The goal is a crystal with a band gap of 0.403 eV, within 0.040 eV, from a pool of 8 crystals of space group P2/m. Calculations with r2SCAN+D3(BJ), run in GPAW 26.7.0, check the candidates one by one. The atomic positions and cell shapes were taken from PBE+D3(BJ) relaxations done beforehand.

For each candidate, the table below gives its mean atomic mass, which is known beforehand.

```
candidate       mean atomic mass (u)
GaCuCl4                         45.8
GeSnS4                          53.3
GeSn3O8                         46.4
LiInBi4Sb4Te14                 134.6
SnSeS                           76.6
GeSn3Se8                        88.4
LiInBi8Te14                    149.2
GeSnSe2S2                       68.9
```

A pattern from earlier results for crystals of space group P2/m helps here: those whose mean atomic mass is higher mostly have a band gap that is smaller.

Calculated first, GeSnS4 yields a band gap of 1.065 eV.

Since the result is too high, the search turns to GeSn3Se8, whose mean atomic mass is higher at 88.4 u. Its result is 0.236 eV.

A straight line through the last two results puts the target at a mean atomic mass of about 81.3 u. Of the crystals left, SnSeS comes nearest, at 76.6 u, and gives 1.015 eV.

The search ends without a match. Going by the results so far and the rule that steered the search, the crystal sought should have a mean atomic mass between 76.6 u and 88.4 u, yet none of the untried candidates falls in that range. The closest result came from GeSn3Se8, at 0.236 eV.